We want the biaxial strain in the (100) plane at which YB3O6 (Ibam) has a strain normal to the plane of -1.54 %. A deviation of up to 0.20 % is acceptable. The calculations use PBEsol in the unnamed code. Only the settings -2.4, -1.2, +1.2 and +2.4 % are open to us.

At -1.2 %, the first run yields 0.86 %.

At this point the value is too high. A known fact helps here: a crystal that is stretched in a plane usually gets thinner across it. It points the search toward +2.4 %. The value for +2.4 % is -1.58 %.

This meets the target within the tolerance. The search took two runs.

To hit exactly -1.54 %, interpolation suggests a setting of about +2.34 %.